I looked for a crystal with a formation energy of -3.004 eV/atom, within 0.070 eV/atom, among 14 crystals of space group I-42m, working through them one at a time with LDA in CP2K.

From earlier calculations, the volume per atom of each candidate is already known, as the table below shows.

| candidate | volume per atom (Å³) |
|---|---|
| Al2CuAgTe4 | 27.9 |
| Cu2HgSnSe4 | 23.6 |
| Cs2GaInSe4 | 30.1 |
| Ga4AsP3 | 20.3 |
| Mg2AlAgSe4 | 24.7 |
| YTi2AgO6 | 10.7 |
| Al4AsP3 | 20.6 |
| MgAg2SiSe4 | 24.1 |
| Mg2AlAgS4 | 21.3 |
| GaIn3Se4 | 24.8 |
| CsAg2SbTe4 | 35.2 |
| ZnAl2SiAs4 | 21.6 |
| In4AsP3 | 25.5 |
| LaSn2O6 | 13.8 |

Since earlier results for crystals of space group I-42m show that a larger volume per atom mostly comes with a higher formation energy, I let this guide the choice.

To begin with I took GaIn3Se4, which gave -0.439 eV/atom. Being too high, the result pointed to a crystal with a smaller volume per atom. That was YTi2AgO6, at 10.7 Å³, with a result of -3.001 eV/atom. That matches -3.004 eV/atom, so this crystal is the one the search was after.